# Control of the volume per atom of KAgBr2 (P-3m1) by the biaxial strain in the (0001) plane

For KAgBr2 (P-3m1), we search for the biaxial strain in the (0001) plane that gives a volume per atom of 27.9 Å³, within 0.1 Å³, using PBEsol as implemented in VASP. We compute this quantity only at -1.5, -0.75, 0, +0.75 and +1.5 %.

The first run, at 0 %, gives 28.1 Å³.

The value so far is too high. Since stretching a crystal usually gives it more volume, the next run uses -0.75 %, which gives 27.9 Å³. This result lies within the tolerance, and the search ends.